The task: find one of 15 crystals of space group P4/nmm that contain arsenic whose density is 3.0 g/cm³, within 0.2 g/cm³. We calculate candidates one by one with MACE-MPA-0 in MACE. We already know the mean atomic mass for each candidate:

| candidate | mean atomic mass (u) |
|---|---|
| TaSiAs | 95 |
| NaFeAs | 51 |
| CdCoAs | 82 |
| NdRh2As2 | 100 |
| LaZn2InAs | 92 |
| Cu2As | 67 |
| NaMgAs | 41 |
| CeAsS | 82 |
| SrPd2As2 | 90 |
| TmCuAs2 | 96 |
| LiMnAs | 46 |
| SrNi2As2 | 71 |
| SrPt2As2 | 126 |
| In2SbAs | 107 |
| CeAsO | 77 |

Earlier results for crystals of space group P4/nmm that contain arsenic show that those with a higher mean atomic mass mostly have a higher density. We use this to guide the choice.

Candidate one is Cu2As. The calculation gives 7.7 g/cm³. Too high. NaMgAs has a lower mean atomic mass, 41 u. Its result is 2.9 g/cm³. This crystal fits the target of 3.0 g/cm³. We end the search here.